For ReMoSe2S2 (single layer), the biaxial strain in its plane is varied until the calculated film height equals 3.497 Å within 0.006 Å. All runs use PBE in VASP 6.6.1. Calculations are available only at the settings -1.6, -0.8, 0, +0.8 and +1.6 %.

A first calculation at 0 % gives a value of 3.473 Å. The first result falls short of the target. To learn which way the value changes, a second run is made at +0.8 %, and it yields 3.443 Å. From the last two runs, a linear estimate puts the target at roughly -0.64 %. At -0.8 %, the nearest setting available, the result is 3.498 Å. The result falls within the tolerance, which ends the search after three runs.